Which biaxial strain in the (11-20) plane gives the target band gap in HgSe (P3_221)

Runs in the unnamed code with r2SCAN+D3(BJ)-ATM are used to find the biaxial strain in the (11-20) plane at which the band gap of HgSe (P3_221) comes to 1.098 eV, to within 0.009 eV. Calculations are limited to -1.5, 0, +1.5 and +3 %.

A first run is made at 0 %. It gives 1.174 eV. Too high. The direction is not yet known, so a second run is made at +1.5 %. It gives 1.226 eV. A straight line through the last two runs reaches the target at about -2.2 %. The nearest available setting, -1.5 %, gives 1.096 eV. The result is within the tolerance. The search is complete after three runs.